We look for the biaxial strain in the (001) plane at which CsAuBr3 (I4/mmm) has a volume per atom of 33.9 Å³, within 0.1 Å³. The runs use r2SCAN in VASP. The set of settings for which results can be obtained is limited to -2.4, -1.6, -0.8 and 0 %.

The search begins at 0 %, where the value is 34.9 Å³.
The current result is too high. It is known that stretching a crystal usually gives it more volume. The search therefore moves to −1.6 %, which yields 33.9 Å³.
The result lies within the tolerance, and the search stops here, after two runs.